At what thickness of a film with (110) faces does the mean nearest-neighbour distance of TiNiSi (half-Heusler) come to 2.346 Å, within a tolerance of 0.001 Å? This is settled by calculations at the MACE-MPA-0 level in MACE 0.3.16. Calculations are, however, available only at 3.9, 5.9, 7.8 and 9.8 Å, so the answer must be drawn from these settings alone.

Starting at 3.9 Å, one obtains 2.263 Å. At the extreme setting tried first, the value came out too low. This leaves only the settings on one side of it, and of these 5.9 Å is the next to be tried, yielding 2.326 Å. Continuing in the same direction to 7.8 Å, one obtains 2.346 Å. The result lies within the tolerance, so no further runs are needed.